## Finding the biaxial strain in the (001) plane that gives RuGe (P2_13) a chosen strain normal to the plane

For RuGe (P2_13), we search for the biaxial strain in the (001) plane that brings the strain normal to the plane to -3.16 %, accepting any result within 0.40 %. All runs use PBEsol in GPAW. Runs are available at -3, -1.5, +1.5 and +3 % and at no other settings.

The search opens with a run at -3 %, which gives 4.00 %. The value obtained so far is too high. Since a crystal that is stretched in a plane usually gets thinner across it, the next run uses -1.5 %, which gives 1.88 %.

A straight line through the last two runs reaches the target at about +2.1 %. The nearest available setting is +1.5 %, which gives -1.64 %. At +3 %, the available setting closest to the linear estimate of +2.8 % from the last two runs, the result is -3.12 %. This is within the tolerance, so the search is complete.